Which of 11 films that contain niobium reaches an ionisation energy of 6.479 eV, within 0.100 eV? PBEsol calculations in the unnamed code test one candidate at a time.

Earlier calculations already provide the mean nearest-neighbour distances of the candidates, shown here:

```
candidate	crystal structure	film	mean nearest-neighbour distance (Å)
Nb2Te3(010)	C2/m	3.6 Å	2.66
Cs2NbCuSe4(100)	Fddd	5.7 Å	2.66
NbGaO4(010)	P2/c	16.7 Å	1.90
MgNb2S4(100)	Pnnm	5.7 Å	2.43
GdNbO4(101)	I4_1/a	14.2 Å	1.95
NbSiC2(11-20)	R3m	6.4 Å	1.89
LaNbO4(101)	I4_1/a	9.7 Å	1.94
NbNiO4(001)	P2/c	5.0 Å	1.85
Li2TaNbO6(11-20)	R-3	7.7 Å	1.92
NbVO5(010)	Cm	5.5 Å	1.74
TaNbO5(010)	P2_1/m	3.8 Å	1.85
```

Since a larger mean nearest-neighbour distance has mostly meant a lower ionisation energy for films that contain niobium in earlier results, the next candidate is picked by its mean nearest-neighbour distance.

First up is LaNbO4(101), at 5.346 eV.

Since the result falls short of the target, the next candidate is chosen with a smaller mean nearest-neighbour distance. This is NbVO5(010), with a mean nearest-neighbour distance of 1.74 Å, and its calculation yields 6.542 eV.

With this result the search has found its crystal, after two runs.